Finding the biaxial strain in the (100) plane at which Ge2TeS (Cm) reaches a set mean nearest-neighbour distance

Using LDA in VASP 6.6.1, runs at several settings of biaxial strain in the (100) plane are made until the mean nearest-neighbour distance of Ge2TeS (Cm) lies within 0.0010 Å of 2.5564 Å. Runs can be done only at -2.25, -1.5, -0.75 and 0 %.

Starting at 0 %, the result is 2.5814 Å.

Here the value is too high. It is known that stretching a crystal usually moves its atoms apart, so -0.75 % is chosen next. The run gives 2.5738 Å.

Next comes -2.25 %, the available setting nearest to -2.47 %, where a straight line through the last two runs reaches the target. It gives 2.5567 Å.

Since this lies within the tolerance of the target value, no further runs are needed.